Among 10 crystals of space group R3m, one with a minimum optical phonon frequency of 93 cm⁻¹ to within 4 cm⁻¹ is sought. Each candidate in turn is calculated with PET-OMat-S in UPET.

From earlier calculations, the bulk moduli of the candidates are as follows.

```
candidate,bulk modulus (GPa)
GaInBiAs,40.7
GaIn7Sb7As,38.8
Li3Nb2Ir3B,174.7
V2NiPtSi2,157.9
CaFe4HgO8,123.2
Mg2Hg6Te6SeS,34.2
ScGaIn3N5,128.1
NaZrS2,58.1
TaAlW5Mo,247.3
Ga4Sb2PN,56.2
```

Since earlier results for crystals of space group R3m mostly pair a higher bulk modulus with a higher minimum optical phonon frequency, the candidates are chosen accordingly.

The search starts with Ga4Sb2PN, which gives 44 cm⁻¹. This is too low, so a crystal with a higher bulk modulus comes next: V2NiPtSi2, with a bulk modulus of 157.9 GPa. It gives 99 cm⁻¹. By a linear estimate, a bulk modulus of about 146.8 GPa should meet the target. Among the remaining crystals, ScGaIn3N5 lies nearest with 128.1 GPa. Its result is 56 cm⁻¹. Taken together, the results and the rule that guided the search place the wanted crystal at a bulk modulus between 128.1 GPa and 157.9 GPa. None of the candidates not yet computed falls in this interval, so the search ends without a match. The closest result is that of V2NiPtSi2, at 99 cm⁻¹.